### Screening crystals of space group P6_3/mmc that contain silicon for a target density

This memo covers a search through 9 crystals of space group P6_3/mmc that contain silicon for a density of 5.0 g/cm³, with a tolerance of 0.2 g/cm³. I run LDA calculations in CP2K 2026.2 on one candidate at a time. Known values of the mean atomic mass for all candidates:

| candidate | mean atomic mass (u) |
|---|---|
| Ti3SiC2 | 32.62 |
| SiC | 20.05 |
| Ni2Si | 48.49 |
| MnCoSi | 47.32 |
| NiSi | 43.39 |
| SiSe2 | 62.01 |
| Ti2SiC | 33.96 |
| Si | 28.09 |
| CoSi | 43.51 |

For crystals of space group P6_3/mmc that contain silicon, earlier results link a higher mean atomic mass to a higher density in most cases. That guided which candidate I took. For Ni2Si, the first candidate, I get 7.8 g/cm³. That is too high, so the next candidate should have a lower mean atomic mass. I chose Si, whose mean atomic mass is 28.09 u. It gives 2.4 g/cm³. From the last two runs, a straight line reaches the target at a mean atomic mass of about 37.91 u. I took Ti2SiC (33.96 u), the nearest one left, and got 4.6 g/cm³. Below the target, so next comes NiSi, whose mean atomic mass is higher at 43.39 u. It gives 5.0 g/cm³. This crystal meets the criterion, so I stopped after four runs.